The question was which of these 11 crystals of space group Fm-3m has a mean nearest-neighbour distance of 3.814 Å, give or take 0.070 Å. I ran the candidates one by one with PBE+D3(BJ) in Quantum ESPRESSO 7.5. The table lists the mean atomic mass of each candidate. These values were known beforehand.

| candidate | mean atomic mass (u) |
|---|---|
| Rb3Bi | 116.35 |
| Li3Bi | 57.45 |
| Na3Sb | 47.68 |
| Cs3Bi | 151.93 |
| Rb3Sb | 94.54 |
| Cs2TeBr6 | 96.98 |
| KNaZn2F6 | 30.68 |
| LuAl2BiO6 | 53.39 |
| Ba3Sb | 133.44 |
| Cs2TeCl6 | 67.35 |
| K3Bi | 81.57 |

Earlier results help here. For crystals of space group Fm-3m, those with a higher mean atomic mass mostly show a larger mean nearest-neighbour distance. So the mean atomic mass guides the search.

First up was Li3Bi. The result was 2.822 Å. That is too low, so I picked a crystal with a higher mean atomic mass: Rb3Bi, at 116.35 u. It gave 3.859 Å. This one fits, so I stopped here.